The task is to find the pressure that brings the minimum direct gap of Rb2S (antifluorite) to 2.80 eV, within 0.03 eV. Calculations with PBEsol in VASP 6.6.1 answer it. At present the workflow accepts just the settings 0, 1, 2 and 3 GPa.

The first run, at 0 GPa, gives 2.42 eV.

Because the first run starts at the end of the available range and falls short of the target, the search continues only on the remaining side. Setting 2 GPa follows and yields 2.75 eV.

The direction is right and the step too small. We go on to 3 GPa and get 2.88 eV.

The search ends without a match. Settings 2 GPa and 3 GPa are neighbours and enclose 2.80 eV, yet both miss the tolerance. Of the two, 2 GPa gives the closer value, 2.75 eV, and a linear estimate places the target near 2.4 GPa.